**Finding the right strain along [11-20] under uniaxial stress for a chosen mean nearest-neighbour distance in MgSnO3 (R32)**

At which strain along [11-20] under uniaxial stress does the mean nearest-neighbour distance of MgSnO3 (R32) reach 2.0621 Å, within 0.0020 Å? Calculations with PET-OMat-S in UPET can answer this. Runs were possible at a fixed set of settings only. These were -2.4, -1.2, 0, +1.2 and +2.4 %.

At -2.4 %, the calculation gives 2.0496 Å. The current value is too low. Here the physics helps, since stretching a crystal usually moves its atoms apart. The next setting is therefore -1.2 %. It gives 2.0578 Å. The value moved toward the target but stopped short. The next run, at +1.2 %, gives 2.0673 Å. A straight line through the last two runs hits the target at about -0.1 %. The nearest available setting is 0 %. It gives 2.0668 Å. Between -1.2 % and 0 % there are no other settings to try. Their results fall on either side of 2.0621 Å, but neither is close enough. The nearer one is -1.2 %, which gives 2.0578 Å. A straight line between the two results crosses the target at about -0.6 %.